Here's a search for the pressure at which Si3SnO8 (C2) has an effective electron mass of 0.748 mₑ (tolerance 0.010 mₑ). All runs are PBEsol, done in GPAW. Keep in mind that runs are only possible at 0, 3, 6 and 9 GPa, so the answer has to be one of those settings.

The first run, at 6 GPa, gives 0.560 mₑ. That's too low, and from one run there's no telling which way to go, so the second run is at 0 GPa. It gives 0.754 mₑ.

This one is inside the tolerance, which ends the search. Interpolated between the runs, the setting for exactly 0.748 mₑ is about 0.19 GPa.